The pressure at which the lattice parameter a of Ni2CuSn (F-43m) attains 5.906 Å, to within 0.004 Å, is to be determined. For this purpose, calculations are carried out with MACE-MPA-0 using MACE. The settings open to calculation are restricted to 0, 1.5, 3, 4.5 and 6 GPa.

The starting point is 0 GPa, for which 5.982 Å is found. The value obtained so far is too high. Since pressure usually shortens the lattice parameters, the next run is made at 1.5 GPa, which gives 5.962 Å.

From a straight line through the two most recent results, the target is expected at about 5.7 GPa. At 6 GPa, the closest setting available, 5.908 Å is obtained. The deviation from the target of 5.906 Å is within the tolerance, so the search stops here, after three runs in all.